## Which of the films with (010) faces that contain phosphorus meets a set work function

The aim was to find which of 11 films with (010) faces that contain phosphorus had a work function of 4.94 eV, within 0.01 eV. The work function was calculated for one candidate at a time with PBEsol in VASP. The table below records the mean nearest-neighbour distance of each candidate, taken from earlier calculations.

```
candidate     crystal structure                    film  mean nearest-neighbour distance (Å)
Co2P(010)                  Pnma                   5.2 Å                               2.1806
Ta2AsP(010)                Imm2                  10.2 Å                               2.5130
Fe2Sb3P(010)                  –  13 Å, P at the surface                               2.3854
WSbP(010)                Cmc2_1                  18.1 Å                               2.4699
WP2(010)                 Cmc2_1                  22.3 Å                               2.2698
Nb6AsP5(010)               Imm2                  10.0 Å                               2.4685
Pd3P(010)                  Pnma                   7.4 Å                               2.2810
TiMoP2(010)                Imm2                   9.8 Å                               2.4119
Al3AsPN(010)               Imm2                   5.5 Å                               2.1241
TaNb2P3(010)                 Cc                  14.1 Å                               2.4746
NiP(010)                   Pbca                  10.3 Å                               2.2034
```

Earlier data on films with (010) faces that contain phosphorus linked a larger mean nearest-neighbour distance with a smaller work function in most cases. This relation, limited to films with (010) faces that contain phosphorus, directed the search.

First, TiMoP2(010) was calculated. Its work function came out as 4.66 eV. Since the value fell short of the target, WP2(010) was chosen for its smaller mean nearest-neighbour distance of 2.2698 Å. Its result was 4.95 eV. The match was found here, after two runs.